At which biaxial strain in the (001) plane does the effective electron mass of Si3Ge2SnN8 (C2) reach 0.37 mₑ, within 0.01 mₑ? Calculations with WC in SIESTA answer this. The crystal structures were relaxed beforehand with PBEsol. The available settings are -2, -1, 0, +1 and +2 %, and no other values can be run.

The first run, at 0 %, gives 0.32 mₑ.

The value is below the target. With only one run, the direction is not yet known, so we try +2 % as well and obtain 0.29 mₑ.

The last step went the wrong way, so the next run is at -2 %, on the other side. It gives 0.37 mₑ.

Since this value lies within the tolerance, no further run is needed.